### Using the share of Ge replaced by Si to reach a given formation energy for PdPtGe2 (Pmc2_1)

For PdPtGe2 (Pmc2_1), which share of Ge replaced by Si gives a formation energy of −0.5300 eV/atom, to within 0.0070 eV/atom? Calculations with PBEsol, run in VASP, will tell us. Calculations are possible at 0, 25, 50, 75 and 100 %, but not at any setting in between.

The first calculation is made at 0 % and gives −0.5089 eV/atom. At the extreme setting the value is too high. With no setting further out to try, the search has to continue on the opposite side, and 50 % is the next candidate. Its result is −0.5897 eV/atom. With the target bracketed by the runs at 0 % and 50 %, the next choice is 25 %. This gives −0.5446 eV/atom. Although −0.5300 eV/atom falls between the results for 0 % and 25 %, neither is close enough, and there is no setting between them to try. We therefore report 25 %, at −0.5446 eV/atom, as the closest. Interpolating linearly between the two suggests the target would be reached at about 15 %.